At which biaxial strain in the (0001) plane does the in-plane stress of LuYAl2O6 (R32) reach -5.631 GPa, within 1.000 GPa? We answer this with PBE calculations in VASP. The search is limited to the settings -2, -1, +1 and +2 %.

Starting at -2 %, the calculation gives -10.460 GPa. The current result is too low, and more stretching needs more tensile stress. The next run therefore uses +1 % and yields 4.730 GPa.

A straight line through the last two runs reaches the target at about -1.0 %. The nearest available setting is -1 %, which gives -5.061 GPa. That is within the tolerance, which ends the search after three runs.